## Finding the pressure that gives ReB2 (P6_3/mmc) a chosen volume per atom

The goal here is to find the pressure at which ReB2 (P6_3/mmc) has a volume per atom of 8.849 Å³, within 0.020 Å³. We answer this with PBE, using Quantum ESPRESSO 7.5. The runs can only be made at the following settings: 0, 4, 8, 12 and 16 GPa.

The search begins with a run at 0 GPa, which gives 9.161 Å³. To correct a value that is too high, we use the fact that pressure lowers the volume per atom. This leads to 4 GPa, and the run gives 9.054 Å³. From the last two runs, a linear estimate gives about 11.7 GPa. The run at 12 GPa, the nearest setting available, yields 8.858 Å³. This is within the tolerance, so the search ends after three runs.